To find the pressure at which Ag2O (Pn-3m) attains a volume per atom of 16.6 Å³, within 0.1 Å³, we performed a series of WC calculations with SIESTA 5.4.2. Since runs are possible only at 0, 3, 6 and 12 GPa, the answer is restricted to these values.

At 0 GPa, the initial run gives 17.7 Å³.

It is known that pressure lowers the volume per atom. As the current result was too high, this pointed to 6 GPa as the next setting, and the run there gave 16.6 Å³. This is close enough to the target of 16.6 Å³ to fall within the tolerance, which ended the search.